# Matching a wanted formation energy within crystals of space group P3m1 that contain ruthenium

Among 8 crystals of space group P3m1 that contain ruthenium, one is sought whose formation energy is 0.141 eV/atom within 0.020 eV/atom. Calculations with PBEsol in VASP 6.6.1 are run on one candidate after another.

The table below gives the mean atomic mass of each candidate, which is known beforehand.

```
candidate	mean atomic mass (u)
ZrTiRuN3	47
CoNiRuSi6	43
CoPdRuSi6	48
Ni5Ru2Si2Ge2	63
CoPtRuSi6	58
CoRh3Ru2	95
Co6Ag5Ru3	85
NiRu	80
```

For crystals of space group P3m1 that contain ruthenium, the mean atomic mass and the formation energy have mostly risen together in earlier results. So we pick candidates with that in mind. The first candidate is Ni5Ru2Si2Ge2. Its formation energy comes out at -0.325 eV/atom. The value falls short, so we pick Co6Ag5Ru3, with a higher mean atomic mass of 85 u. Its result is 0.281 eV/atom. The linear estimate is a mean atomic mass of about 80 u. NiRu, whose mean atomic mass is 80 u, comes nearest and gives 0.131 eV/atom. That fits the target of 0.141 eV/atom. The crystal is found after three runs.